For Al5AsP4 (Imm2), we seek the strain along [100] under uniaxial stress giving a volume per atom of 21.06 Å³, with a tolerance of 0.02 Å³, from WC calculations carried out in SIESTA. Calculations are available only at -3, -2, -1 and 0 %.

We begin at 0 %, which gives 21.17 Å³. It is known that stretching a crystal usually gives it more volume. As the result was too high, the search moved to -2 % and obtained 20.96 Å³. The linear estimate from the last two runs places the target near -1.0 %. We run at -1 %, the closest available setting, and obtain 21.07 Å³. With this, the search for 21.06 Å³ is complete after three runs.